Volume per atom of CsRbCd2F6 (Fm-3m) as a function of strain along [111] under uniaxial stress

Which strain along [111] under uniaxial stress brings the volume per atom of CsRbCd2F6 (Fm-3m) to 18.514 Å³? We accept results within 0.010 Å³. Each run is done with VASP at the PBE level. The list of possible settings is fixed: -2, -1, 0, +1 and +2 %. Runs at other settings are not possible.

Run 1 is at 0 % and gives 18.626 Å³. So far the result is too high. From physics, stretching a crystal usually gives it more volume. The next setting is chosen on the side this points to. -2 % gives 18.509 Å³. That is close enough to 18.514 Å³. We stop after two runs. For exactly 18.514 Å³, interpolation gives a setting of about -1.91 %.